LDA calculations in SIESTA are used to find the biaxial strain in the (001) plane at which the maximum zone-centre phonon frequency without LO shift of NiW (P4/mmm) equals 238.1 cm⁻¹ to within 2.0 cm⁻¹. Runs are available at -1.6, -0.8, 0, +0.8 and +1.6 % and at no other settings.

Starting at 0 %, we get a result of 231.5 cm⁻¹. The value lies below the target. One point does not show the direction of change, so we try −1.6 % next and get 246.5 cm⁻¹. Fitting a straight line through the last two runs, we expect the target near −0.70 %. The closest setting available is −0.8 %, and there the result is 238.4 cm⁻¹. With this result inside the tolerance, we stop after three runs.